At which pressure the mean nearest-neighbour distance of K2S (antifluorite) comes to 3.05 Å, within 0.01 Å, is settled here by calculations with PBEsol+D3(BJ) in GPAW. Only the settings 0, 1.5, 3 and 6 GPa were available for the runs.

The first run, at 3 GPa, gives 3.01 Å.
It is known that pressure usually brings the atoms closer together. With the present value too low, the next run therefore uses 1.5 GPa, which yields 3.06 Å.
The run at 1.5 GPa, with 3.06 Å, meets the target of 3.05 Å. In all, two runs were needed.
Exactly 3.05 Å would follow, by interpolation between the runs, at about 1.80 GPa.